Finding the share of Mo replaced by Re that gives Mo4Se3S5 (Pm) a desired lattice parameter b

The question addressed here is at which share of Mo replaced by Re the lattice parameter b of Mo4Se3S5 (Pm) reaches 3.0990 Å, within 0.0070 Å, and it is answered by PBE+D3(BJ) calculations in VASP 6.6.1. Calculations are available only at 0, 25, 50, 75 and 100 %, so the answer can be given only in terms of these settings.

Starting at 100 %, the first run returns 3.0532 Å.

The opening run used a setting at the limit of the range, and its value turned out to be too low. This left only one side of the range open, so the search moved on to 75 %, where the value was 3.1018 Å. The result is thus within the tolerance, which concludes the search after two runs.